Finding the strain along [001] under uniaxial stress that gives Si3GeSn2 (Imm2) the transverse strain I want

The question is at which strain along [001] under uniaxial stress the transverse strain of Si3GeSn2 (Imm2) reaches -0.49 %, within 0.05 %, and PBEsol calculations in SIESTA are used to find it. The choice is restricted to -1.6, -0.8, +0.8 and +1.6 %, since those are the only settings at which runs can be made.

Starting at +0.8 %, the calculation yields -0.24 %.

At this point the result is too high. We know that a crystal that is stretched in one direction usually shrinks across it, so the search moves to +1.6 %, and that run gives -0.47 %. This is close enough to the target of -0.49 %, and the search ends after two runs.